**Biaxial strain in the (0001) plane as a handle on the strain normal to the plane of Te (P3_121)**

The question is at which biaxial strain in the (0001) plane the strain normal to the plane of Te (P3_121) reaches 0.39 %, within 0.08 %. I answered it with PET-MAD-S 1.6 calculations in UPET. Keep in mind that runs are only possible at -1, -0.5, +0.5 and +1 %, so the answer has to be one of those settings.

First run: -1 %, giving 0.76 %. The current value is too high, and a crystal that is stretched in a plane usually gets thinner across it. That makes +0.5 % the sensible next step. It gave -0.40 %.

The linear estimate from the last two runs is about -0.52 %. I used the nearest available setting, -0.5 %, and got 0.37 %. The search ends at -0.5 %, with 0.37 % against 0.39 %, after three runs in total.